We have 15 crystals that contain boron and want one with a Young's modulus of 201.98 GPa, give or take 20.00 GPa. The Young's modulus is obtained from PBE calculations in GPAW 26.7.0, for one candidate after another.

The formation energy of each candidate is known from earlier calculations and is listed below.

\begin{tabular}{lrr}
\hline
candidate & structure & formation energy (eV/atom) \\
\hline
Ti2MoB6 & R-3m & -0.84 \\
AlGa2BAs4 & Pm & -0.19 \\
AlBSbAs & Pmm2 & 0.16 \\
AlGaBAs3 & P3m1 & -0.08 \\
Al2BSb2As & P3m1 & 0.04 \\
TiB2 & P6/mmm & -1.06 \\
ZrTaB2 & R-3m & -0.56 \\
Ga3BP4 & P-43m & -0.27 \\
LuY2B6 & R-3m & -0.61 \\
BP & zinc blende & -0.43 \\
CaB6 & Pm-3m & -0.41 \\
VB2 & P6/mmm & -0.73 \\
AlBN2 & P3m1 & -0.89 \\
ZrTa2B6 & R-3m & -0.79 \\
BSb & wurtzite & 0.36 \\
\hline
\end{tabular}

For crystals that contain boron, previous results suggest that the Young's modulus is mostly lower where the formation energy is higher. The choice is guided by this.

We start with AlGaBAs3, whose Young's modulus comes out as 118.15 GPa. That is too low, so next we take a crystal with a lower formation energy: Ga3BP4, whose formation energy is −0.27 eV/atom. It gives 149.27 GPa. From a straight line through the last two results, the target should lie at a formation energy of about −0.59 eV/atom. Among the remaining crystals, LuY2B6 is closest with −0.61 eV/atom. Its result is 364.03 GPa. The linear estimate from the last two results places the target near a formation energy of −0.35 eV/atom. The closest remaining candidate is CaB6, at −0.41 eV/atom, which yields 214.02 GPa. That matches 201.98 GPa within the tolerance, so this crystal is the one sought, found after four runs.